I looked for the thickness of a film with (001) faces at which SrS (rock salt) has a minimum direct gap of 2.95 eV, allowing 0.01 eV either way, using r2SCAN in VASP. The calculations can only be carried out at 9, 12, 14.9 and 17.9 Å, so the answer is limited to these settings.

The starting point was 14.9 Å, where the result was 2.92 eV. This value is too low. As one run does not show which way to go, I tried 17.9 Å next, which gave 2.90 eV. That moved away from the target, so I turned to 9 Å, on the other side, which gave 3.01 eV. With the target between the values at 9 Å and 14.9 Å, I chose 12 Å in between. It gave 2.95 eV. With this result the target is met within the tolerance, after four runs.